Goal: find which of 12 crystals that contain tin comes to a Debye temperature of 374.2 K, within 10.0 K. I ran PET-OMAD-S in UPET, one candidate after another.

Known mean atomic mass of the candidates:

| candidate | structure | mean atomic mass (u) |
|---|---|---|
| ZnSnSbP | Cc | 84.21 |
| LuZnSn | half-Heusler | 119.69 |
| GeSn3C2 | I-4m2 | 75.46 |
| CsSnI2Cl | Pmmm | 108.17 |
| Ta6SnSb | Pm-3 | 165.77 |
| GeSn2C | P3m1 | 80.52 |
| Si5Ge5Sn2 | Cm | 61.75 |
| Si4Ge5Sn | Cm | 59.42 |
| Sn3SbAs2 | Immm | 104.62 |
| InCuSn | P4mm | 99.03 |
| Si5GeSnC5 | R3 | 32.65 |
| SnSF2 | P4/mmm | 47.19 |

The choice follows a trend seen earlier among crystals that contain tin, where a higher mean atomic mass mostly goes with a lower Debye temperature.

I began with Ta6SnSb and got 286.9 K. Since the result is below the target, I picked LuZnSn, with a lower mean atomic mass of 119.69 u. Its result is 158.2 K. LuZnSn did not follow the rule of thumb and moved away from the target, so mean atomic mass alone does not decide it. The search goes on. To bring the value up I chose GeSn3C2, with a lower mean atomic mass (75.46 u). It gives 330.2 K. Drawing a straight line through the last two results points to a mean atomic mass near 64.15 u. I ran Si5Ge5Sn2, with 61.75 u, and got 326.6 K. For Si5Ge5Sn2 the value went the wrong way despite its mean atomic mass. The rule of thumb does not hold every time, and I carried on. To bring the value up I chose Si4Ge5Sn, with a lower mean atomic mass (59.42 u). It gives 346.6 K. Below the target, so I went to a lower mean atomic mass. SnSF2 (47.19 u) gives 367.4 K. That is close enough to 374.2 K, so the search ends with this crystal.